## Thickness of a film with (10-10) faces needed for a given mean nearest-neighbour distance in GaCuO2 (P6_3/mmc)

At which thickness of a film with (10-10) faces does GaCuO2 (P6_3/mmc) reach a mean nearest-neighbour distance of 1.8722 Å, within 0.0008 Å? Runs with r2SCAN+D3(BJ)-ATM in the unnamed code answer this. The grid of settings is fixed at 5.2, 7.9, 10.5 and 13.1 Å, so every run has to use one of these.

First run at 5.2 Å gives 1.8564 Å. Too low on the first run, which already used an extreme setting. The search can only continue on the opposite side. 7.9 Å gives 1.8670 Å. The last step helped but fell short. Going on to 10.5 Å gives 1.8692 Å. Moving further in the same direction, to 13.1 Å: 1.8722 Å. This is within tolerance of the target, so the search ends.